Which of the crystals of space group C2/m that contain nitrogen has the wanted Young's modulus

Calculations with PBEsol in VASP are used, one candidate at a time, to find which of 10 crystals of space group C2/m that contain nitrogen reaches a Young's modulus of 349 GPa, allowing 10 GPa.

Earlier calculations have already provided the formation energy of every candidate, summarised in the table that follows.

| candidate | formation energy (eV/atom) |
|---|---|
| TiMoN2O2 | -1.6246 |
| Mg2ZnC3N6 | -0.4832 |
| AlIn4N5 | -0.0784 |
| YSc2InN4 | -1.4347 |
| CaMgC2N4 | -0.8063 |
| Sc2GaIn3N6 | -0.6066 |
| Sc3InN4 | -1.4996 |
| Sc4GaN5 | -1.6717 |
| CaMg2C3N6 | -0.7719 |
| Sc4InN5 | -1.6177 |

Within crystals of space group C2/m that contain nitrogen, previous results suggest that a higher formation energy usually comes with a lower Young's modulus, so the formation energy serves as a guide.

The search opens with AlIn4N5, for which the result is 285 GPa. As the result is too low, the search moves to a lower formation energy and takes Mg2ZnC3N6 (-0.4832 eV/atom), which comes out at 75 GPa. With Mg2ZnC3N6 the value went the wrong way, despite what the formation energy suggested, so more than the formation energy is at work here. Further candidates follow. To bring the result up, a crystal with a lower formation energy is needed, and Sc4GaN5, with a formation energy of -1.6717 eV/atom, gives 346 GPa. This meets the target of 349 GPa within the tolerance, so this crystal is the match, after three runs.